Screening crystals of space group I4mm by transverse speed of sound

One at a time, 13 crystals of space group I4mm are calculated with PET-OMat-S in UPET until one has a transverse speed of sound of 1.77 km/s, within 0.09 km/s. Values of volume per atom for the candidates come from earlier calculations and are given below.

```
candidate      volume per atom (Å³)
Hf2Ti2VN5                     10.45
MnFe2CoNi6Pd6                 12.89
Li6VBr7Cl                     21.83
GaFeMo                        13.41
Fe2Ni2Pt                      12.30
HfTiNbN3                      10.92
YVAl6                         17.17
Ti7C3N4                        9.86
BaZn3Ga                       22.76
NiCu2AuSn2                    16.89
Ni6SbSe2                      14.17
HfTiCrN3                      10.23
WMoN2                         11.73
```

In earlier results for crystals of space group I4mm, the transverse speed of sound was mostly lower where the volume per atom was larger. This rule, limited to crystals of space group I4mm, informs the selection.

The first candidate is YVAl6, with a transverse speed of sound of 4.03 km/s.

Too high. The next candidate should have a larger volume per atom, so BaZn3Ga (22.76 Å³) is tried. It gives 1.76 km/s.

That result meets the target of 1.77 km/s, and the search stops after two runs.